**Locating the biaxial strain in the (001) plane that yields a desired band gap for BaTiO3 (P4mm)**

The aim is a band gap of 3.235 eV (tolerance 0.010 eV) for BaTiO3 (P4mm), to be reached by varying the biaxial strain in the (001) plane. Calculations use HSE06 in Quantum ESPRESSO. Prior relaxation of the structures used PBEsol. Only the settings -2, -1, 0, +1 and +2 % are admissible for the calculations.

Starting from 0 %, the calculation gives 3.327 eV. Too high, but a single point leaves the direction open, so a second run follows at −1 %. It yields 3.381 eV.

A straight line through the last two runs reaches the target at about +1.7 %. The nearest available setting, +2 %, gives 3.230 eV. This lies within the tolerance, and the search ends after three runs.

The table below summarizes every run in chronological order.

| strain (%) | band gap (eV) |
|---|---|
| 0 | 3.327 |
| −1 | 3.381 |
| 2 | 3.230 |